PBE+D2 calculations in Quantum ESPRESSO are run one candidate at a time to find which of 12 crystals that contain zinc has a band gap of 1.9 eV, within 0.1 eV. Relaxation of the structures had been done with PBEsol in advance. Known values of mean atomic mass for all candidates are as follows.

\begin{tabular}{lr}
\hline
candidate & mean atomic mass (u) \\
\hline
Zn6Te2SeS3 (Pmm2) & 68.55 \\
V2ZnO6 (C2) & 29.25 \\
MgZnH2F2 (Cmmm) & 21.62 \\
TiZn3 (Cu3Au type) & 61.00 \\
MgZn5Te6 (Pmm2) & 93.07 \\
NbZn3 (Cu3Au type) & 72.26 \\
ZnS (zinc blende) & 48.72 \\
ZnFe3C (Pm-3m) & 48.99 \\
Y2Zn17 (R-3m) & 67.86 \\
Zn3CdO4 (P3m1) & 46.57 \\
MgZn5S6 (Pmm2) & 45.30 \\
ZnS (R3m) & 48.72 \\
\hline
\end{tabular}

Guiding the choice here is a trend from earlier results for crystals that contain zinc, in which a higher mean atomic mass mostly comes with a smaller band gap.

First, MgZn5S6 is calculated, giving 2.3 eV.

Since the result is too high, ZnFe3C is chosen for its higher mean atomic mass (48.99 u). It gives 0.0 eV.

Too low. Next comes Zn3CdO4, whose mean atomic mass is lower at 46.57 u, and it gives 0.2 eV.

Across three runs, the search did not find the wanted crystal. Going by the results and the guiding rule, its mean atomic mass ought to be between 45.30 u and 46.57 u. None of the untried candidates is in that range. The closest result came from MgZn5S6, at 2.3 eV.